Which of these 8 crystals of space group Pm reaches a band gap of 0.4 eV (within 0.1 eV)? We check one candidate after another with PBEsol calculations in Quantum ESPRESSO 7.5. The structures used here come from an earlier relaxation with PBE+D3(BJ).

Here are the candidates with their known mean atomic mass:

```
candidate    mean atomic mass (u)
ReW2MoTe8                  139.22
PdPtTe2S2                  103.47
ZrHfTe2Se2                 113.81
Mo4TeSe2S5                  69.14
Li2H2SO                     10.66
Li2H2SeO                    18.48
Mo4Se3S5                    65.08
Pt4Te2Se3S3                114.05
```

The choice is guided by a trend seen in earlier results for crystals of space group Pm: the ones with a higher mean atomic mass mostly have a smaller band gap.

Our first calculation is for ZrHfTe2Se2. The result is 0.0 eV.

Too low, so the next candidate should have a lower mean atomic mass. We take PdPtTe2S2 (103.47 u) and get 0.0 eV.

The result is below the target, so we move to a lower mean atomic mass and try Mo4Se3S5, at 65.08 u. It gives 0.6 eV.

A linear estimate from the last two results points to a mean atomic mass of roughly 77.88 u. The closest remaining candidate is Mo4TeSe2S5, at 69.14 u, which gives 0.4 eV.

So this crystal matches within the tolerance, and the search stops here.